Among 11 films with (11-20) faces, the one with an ionisation energy of 4.519 eV, within 0.050 eV, is sought. The ionisation energy is calculated with PBE in GPAW 26.7.0 with local orbitals for one candidate at a time.

Values of band gap from earlier calculations are given for each candidate in the following table.

| candidate | crystal structure | film | band gap (eV) |
|---|---|---|---|
| In6BiSb3As2(11-20) | – | 7 Å, As at the surface | 0.39 |
| TaSiC2(11-20) | R3m | 6.4 Å | 0.17 |
| CdPbSeS(11-20) | R3m | 8.3 Å | 1.48 |
| GaSb(11-20) | wurtzite | 4.4 Å | 1.39 |
| CaAl2InAs(11-20) | P3m1 | 4.4 Å | 0.58 |
| CuCl(11-20) | wurtzite | 5.7 Å | 2.13 |
| GaCuSeS(11-20) | P3m1 | 3.9 Å | 1.66 |
| In2SbP(11-20) | R3m | 8.9 Å | 0.92 |
| Cd2SeS(11-20) | P3m1 | 8.6 Å | 1.72 |
| BeGeAsP(11-20) | R3m | 3.8 Å | 1.23 |
| CdSnBiP(11-20) | R3m | 4.5 Å | 0.82 |

Earlier results for films with (11-20) faces show that those with a larger band gap mostly have a higher ionisation energy. This is used to guide the choice of candidates.

As the first candidate, BeGeAsP(11-20) is calculated, and its ionisation energy comes out as 5.467 eV.

The last result exceeds the target. A candidate with a smaller band gap is therefore calculated: TaSiC2(11-20) (0.17 eV), which yields 4.251 eV.

Drawing a straight line through the last two points, the target should sit near a band gap of 0.40 eV. In6BiSb3As2(11-20) is nearest among those left, with 0.39 eV, and comes out at 4.583 eV.

The search was ended at this stage. According to the guiding rule and the values computed so far, a band gap between 0.17 eV and 0.39 eV would be required. None of the untried candidates has a band gap in that range. The closest value, 4.583 eV, was obtained for In6BiSb3As2(11-20).